Pressure required for a target lattice parameter c in MgF2 (rutile)

For MgF2 (rutile), the pressure is varied until the lattice parameter c is within 0.0020 Å of 3.0123 Å. The runs use PBEsol in VASP. Only the following settings can be computed: 0, 2, 4 and 6 GPa.

The search begins at 0 GPa, which gives 3.0551 Å. The value so far is too high. Since pressure usually shortens the lattice parameters, the next setting is 4 GPa, which gives 3.0248 Å.

The last two runs define a straight line that meets the target at about 5.7 GPa. Running at the nearest available setting, 6 GPa, gives 3.0110 Å. This run is within the tolerance. No further settings are tried.